Goal: a volume per atom of 15.33 Å³, within 0.50 Å³, among 9 crystals that contain hafnium. One candidate per run, calculated with PBE in VASP. The mean atomic mass is available for all candidates beforehand:

```
candidate   structure  mean atomic mass (u)
HfCo2PdSi4         Pm                    64
SrCaHfAlO6      F-43m                    43
HfC         NiAs type                    95
ZrHf2SnSe8         P1                   100
HfV2SiGe         Pbcm                    76
HfSnSe4          R-3m                   102
ZrHfSn2O8        Cmm2                    53
Hf2Ta3MoC6         Cm                    89
KHf2BiO6         Amm2                    70
```

For crystals that contain hafnium, the volume per atom is mostly larger where the mean atomic mass is higher, according to earlier results. The next candidate is chosen on this basis.

The first candidate is ZrHf2SnSe8, with a volume per atom of 23.89 Å³.

This is too high, so the next candidate has a lower mean atomic mass: HfCo2PdSi4, with 64 u. It gives 13.91 Å³.

Linear estimate: mean atomic mass of about 69 u. Nearest remaining candidate: KHf2BiO6 (70 u), giving 14.40 Å³.

The linear estimate from the last two results is a mean atomic mass of about 81 u. The closest candidate left is HfV2SiGe, at 76 u, which gives 15.37 Å³.

The search stops here, since this crystal matches 15.33 Å³.